There are 8 crystals that contain europium to choose from. We want one whose bulk modulus is 170.4 GPa, within 3.0 GPa, and we calculate one candidate at a time with SevenNet-l3i5 in SevenNet.

Before we begin, it helps to see what is known. Earlier calculations give the following formation energies for the candidates.

| candidate | formation energy (eV/atom) |
|---|---|
| SrEuTi2O6 (Fm-3m) | -3.145 |
| EuPd2AsP (P4mm) | -0.860 |
| EuGaO3 (C2/m) | -2.274 |
| Eu3Te2S (P-3m1) | -1.807 |
| EuAgO2 (R-3m) | -1.781 |
| EuAl9NiPd (P-6m2) | -0.420 |
| NaEuCd2 (P4/mmm) | -0.185 |
| EuAl9PdRh (P-6m2) | -0.499 |

Among crystals that contain europium, a higher formation energy has mostly gone with a lower bulk modulus in earlier results. This helps us decide which candidate to try.

The search opens with NaEuCd2, whose bulk modulus turns out to be 15.3 GPa. The value is below the target. We therefore choose SrEuTi2O6, which has a lower formation energy of -3.145 eV/atom, and obtain 171.6 GPa. The result lies within the tolerance, so we have found the crystal we wanted after two runs.